The question is at which pressure the mean nearest-neighbour distance of CoBiO3 (P4mm) reaches 1.942 Å, within 0.001 Å. Calculations with PBEsol in VASP 6.6.1 answer it. Calculations are available only at 0, 3, 6, 9 and 12 GPa.

The first run, at 12 GPa, gives 1.937 Å.
It is known that pressure usually brings the atoms closer together. As the current value is too low, the next run uses 6 GPa and gives 1.946 Å.
A linear estimate from the last two runs puts the target near 8.7 GPa. The closest setting available is 9 GPa, which gives 1.942 Å.
This lies within the tolerance, and the search ends after three runs.